### Selecting a crystal with a target shear modulus from crystals that contain zinc

This section seeks, among 14 crystals that contain zinc, a crystal whose shear modulus equals 40 GPa to within 2 GPa, with each candidate calculated in turn using SevenNet-l3i5 as implemented in SevenNet. For each of the candidates, the volume per atom is known from previous calculations, as summarised in the table that follows.

```
candidate              volume per atom (Å³)
TaNb3Zn2Ge4Sb2 (I4mm)                  18.5
K2MgZnF6 (Fm-3m)                       13.7
MgZnF4 (I4_1md)                        11.8
Zn3CdTe2SeS (Amm2)                     27.2
Mg2ZnCd3O6 (P2/m)                      12.4
Mg2MnZnO4 (P4mm)                       10.2
Mg3ZnS4 (Pm-3m)                        17.7
ZnCoTe2 (P-3m1)                        20.1
MgZn4HgO6 (Cm)                         13.3
Mg2ZnGeO4 (P4mm)                       12.3
Zn5Te4S (R3m)                          27.7
Mg3ZnSi2O8 (Pmc2_1)                    10.8
Zn2CdNiO4 (Cm)                         13.4
Zn4SiGe3As8 (C2)                       23.4
```

Earlier results for crystals that contain zinc show that those with a larger volume per atom mostly have a lower shear modulus, and this trend guides the choice of candidates.

The search begins with Zn4SiGe3As8, whose shear modulus comes out as 20 GPa. With the value too low, the next choice is Mg3ZnS4, which has a smaller volume per atom of 17.7 Å³ and gives 40 GPa. The search therefore ends with this crystal, which matches the target of 40 GPa after two runs.